# A search among crystals of four elements for a given effective hole mass

We searched among 17 crystals of four elements for one with an effective hole mass of 1.582 mₑ, within 0.070 mₑ, calculating the effective hole mass with PBEsol in Quantum ESPRESSO for one candidate at a time. The table below lists the band gap of each candidate, as known from earlier calculations.

```
candidate,band gap (eV)
Al3Ga2In2As7 (I-4m2),0.67
K2Hg3Si2S8 (C2),1.57
MgHfTiO5 (Amm2),3.10
BaSrZr2O6 (Fm-3m),3.22
LiIn2AgTe4 (I-4),0.81
AlGa3AsP3 (Cm),1.32
La2MgSiO6 (R-3),4.03
SrPb3Se2S2 (R-3m),0.69
Cs2AgSbCl6 (Fm-3m),1.12
LiTa2AgO6 (R-3),1.91
Al2Ga2B3As7 (I-4m2),0.56
ScGaB2N4 (Cm),1.96
ZrHfSn2O8 (P-1),2.64
CsKPt4Se6 (R3m),0.95
Al2In2Sb3As (Pmm2),0.31
Ga2In2AsP3 (Amm2),0.55
Al2Ga4As3P3 (Pm),1.12
```

For crystals of four elements, a larger band gap has mostly been found alongside a larger effective hole mass in earlier results, which informed the order in which candidates were examined.

The initial calculation, for LiIn2AgTe4, gives 0.229 mₑ. As the value lies below the target, the search continued with MgHfTiO5, which has a larger band gap of 3.10 eV and gives 3.030 mₑ. Going by a linear estimate through the last two results, the target lies at a band gap near 1.92 eV. Among the remaining crystals, LiTa2AgO6 is closest with 1.91 eV, and it gives 1.548 mₑ. With agreement within the tolerance, this crystal is the one sought, found after three runs.